Setting the mean nearest-neighbour distance of Al3GaO6 (Cm) by varying the biaxial strain in the (100) plane

We search for the biaxial strain in the (100) plane that sets the mean nearest-neighbour distance of Al3GaO6 (Cm) to 1.804 Å within 0.001 Å. Each run uses PBE in VASP 6.6.1. Calculations are available only at -2, -1, 0, +1 and +2 %.

At 0 %, the first calculation yields 1.812 Å. The result to date is too high. The next step follows from the fact that stretching a crystal usually moves its atoms apart. Setting −1 % gives 1.805 Å. This is within the tolerance, so no further run is needed.